This section seeks the biaxial strain in the (001) plane that brings the minimum direct gap of W2MoS6 (Cm) to 1.79 eV, within 0.01 eV. The calculations are done with GFN1-xTB in tblite. Only the settings -1.2, 0, +1.2 and +2.4 % were available for the runs.

At 0 %, the first run yields 1.76 eV.

This is too low, and a single run does not show which way to go, so a second run is made at -1.2 %. It gives 1.79 eV. With this value inside the tolerance, the search is complete after two runs.